For RuAs2 (Pnnm) I looked for the pressure that gives a maximum zone-centre phonon frequency without LO shift of 338.7 cm⁻¹, accepting a deviation of up to 2.0 cm⁻¹. The calculations were done with PBEsol in GPAW. Runs are available only at 0, 4, 8 and 16 GPa.

Starting point: 8 GPa, with a result of 323.2 cm⁻¹. This is below the target, but one run alone does not show the trend. The second run, at 0 GPa, gives 305.2 cm⁻¹. A linear estimate from the last two points puts the target near 14.9 GPa. I ran the closest setting, 16 GPa, and got 338.6 cm⁻¹. The result is within tolerance of the target, so no further runs are needed. Total: three runs.